Target: a lattice parameter b of 8.240 Å ± 0.005 Å for TiSi2 (Fddd). Setting varied: share of Ti replaced by V. Method: r2SCAN, run in VASP. The accessible settings are limited to 0, 8.33, 12.5 and 25 %.

The search starts at 25 %, which gives 8.145 Å. Since the first run sat at one end of the range and came out too low, only the settings on the opposite side are left. 8.33 % is next and gives 8.205 Å. The last step went the right way but not far enough. The next run, at 0 %, gives 8.239 Å. This lies within the tolerance of the target, so no further run is needed. Total: three runs.

In order, the runs were as follows.

```
share replaced (%)  b (Å)
25                  8.145
8.33                8.205
0                   8.239
```